## On the pressure needed for a given lattice parameter b in RuO4 (C2/c)

Which pressure gives RuO4 (C2/c) a lattice parameter b of 4.0816 Å, within 0.0200 Å, is determined here by calculations with r2SCAN+rVV10 in VASP. Runs could be performed at 0, 2, 4, 6 and 8 GPa and at no other settings.

Starting at 0 GPa, the value obtained is 4.2663 Å. The value so far was too high. Since pressure usually shortens the lattice parameters, the next run moved to 2 GPa, which gave 4.1456 Å.

On a straight line through the two latest results, the target falls at about 3.1 GPa, and the run at 4 GPa, the nearest available setting, gives 4.0678 Å. That result is within the tolerance, and no further runs were needed.